Searching over pressure for a target change in volume per atom in W2N3 (P6_3/mmc)

I looked for the pressure at which W2N3 (P6_3/mmc) has a change in volume per atom of -3.512 %, allowing 0.100 % either way, and used HSE06+D3(BJ) in the unnamed code for every run. The settings are limited to 1.5, 3, 4.5 and 6 GPa, so any run has to use one of them.

At 1.5 GPa, the first run gave -1.055 %. Starting from the extreme setting gave a result above the target, so there was only one direction left to go. I moved to 4.5 GPa, and the result was -2.757 %. A straight line through the last two runs reaches the target at about 5.8 GPa. The nearest setting available is 6 GPa, and it gave -3.493 %. Since this lies within the tolerance, no further runs were needed. The search took three runs in total.